I wanted to know at which share of Mg replaced by Zn the maximum zone-centre vibration frequency of MgCN2 (R-3m) reaches 2049 cm⁻¹, within 4 cm⁻¹. I answered this with calculations using PBEsol in the unnamed code. Calculations are possible at 0, 33.3, 66.7 and 100 % only, and at no other setting.

The first run, at 33.3 %, gives 2096 cm⁻¹. The value is too high. With a single run the direction is not yet clear, so I tried 0 % next, which gives 2118 cm⁻¹. The last step went the wrong way, so I ran 66.7 %, on the other side. It gives 2072 cm⁻¹. Since the step went the right way but stopped short, I continued to 100 %, which gives 2048 cm⁻¹. That result lies close enough to the target of 2049 cm⁻¹, and the search stops after four runs. An interpolation between the runs gives about 98.6 % for exactly 2049 cm⁻¹.